The aim is to find which of 9 crystals that contain phosphorus has a density of states near the Fermi level of 0.439 states/eV per atom within 0.020 states/eV per atom. Calculations with WC in PySCF treat the candidates one after the other. The crystal structures come from a prior relaxation with r2SCAN.

We list the known mean atomic mass of the candidates below.

| candidate | mean atomic mass (u) |
|---|---|
| AlP (rock salt) | 28.98 |
| MoP2 (Cmc2_1) | 52.63 |
| RuPbAsP (P3m1) | 103.54 |
| MoP2 (C2/m) | 52.63 |
| IrPbAsP (P3m1) | 126.33 |
| RhPbAsP (P3m1) | 104.00 |
| OsPbAsP (P3m1) | 125.83 |
| AlP (WC type) | 28.98 |
| Ga2PN (P3m1) | 46.11 |

Among crystals that contain phosphorus, earlier results indicate that the mean atomic mass and the density of states near the Fermi level mostly rise together, with a higher mean atomic mass pointing to a higher density of states near the Fermi level. This guides the search.

We start with AlP (rock salt) and obtain a density of states near the Fermi level of 0.328 states/eV per atom. A higher mean atomic mass should raise the result, so we calculate MoP2 (Cmc2_1), with 52.63 u, and find 0.171 states/eV per atom. MoP2 (Cmc2_1) departs from the expected trend and moves the value away from the target. Other factors than the mean atomic mass play a role, and the search continues. Since the result is too low, the next candidate has a higher mean atomic mass. RhPbAsP (104.00 u) gives 0.428 states/eV per atom. This makes it the crystal sought, and the search stops here.